### Adjustment of shear strain between [100] and [010] to set the mean nearest-neighbour distance of CoNi3Si2 (Pmc2_1)

At what shear strain between [100] and [010] does the mean nearest-neighbour distance of CoNi3Si2 (Pmc2_1) equal 2.2893 Å to within 0.0009 Å? This is determined by PBEsol calculations in SIESTA. Runs can be performed at 0, +1.5, +3 and +4.5 %, and at no other setting.

A first calculation at 0 % returns 2.2949 Å. With +3 %, the next run gives 2.2838 Å. This setting was chosen because the first run, made at the outermost available setting, gave a value above the target, which leaves settings on one side only.

Assuming a straight line through the last two results, the target lies near +1.5 %. The run is made at the closest available setting, +1.5 %, and gives 2.2899 Å. The deviation from 2.2893 Å is within the tolerance. The search is complete after three runs.